The maximum zone-centre phonon frequency without LO shift across crystals of space group P-4m2: a search for a set value

This search looks for a crystal with a maximum zone-centre phonon frequency without LO shift of 150 cm⁻¹, within 20 cm⁻¹, among 14 crystals of space group P-4m2. Each candidate is calculated separately with PBE+D4 as implemented in CP2K. For each candidate, the mean nearest-neighbour distance from earlier calculations is given in the following table.

| candidate | mean nearest-neighbour distance (Å) |
|---|---|
| GaAlN2 | 1.91 |
| Ga4BiSb3 | 2.68 |
| In2SbAs | 2.72 |
| In2SbP | 2.66 |
| CuAgCl2 | 2.39 |
| GaAlSb2 | 2.66 |
| GaAlP2 | 2.36 |
| GaAlAs2 | 2.46 |
| CuAuBr2 | 2.71 |
| CuHgBr2 | 2.83 |
| ZnHgS2 | 2.40 |
| Al4BiSb3 | 2.68 |
| Al2SbAs | 2.53 |
| B2SbAs | 2.14 |

The selection relies on a trend seen in earlier results for crystals of space group P-4m2: a larger mean nearest-neighbour distance mostly accompanies a lower maximum zone-centre phonon frequency without LO shift. The first calculation, for Ga4BiSb3, gives 251 cm⁻¹. As the result lies above the target, CuHgBr2 is chosen next for its larger mean nearest-neighbour distance of 2.83 Å. It yields 154 cm⁻¹. This meets the target within the tolerance, and the crystal sought is thus identified.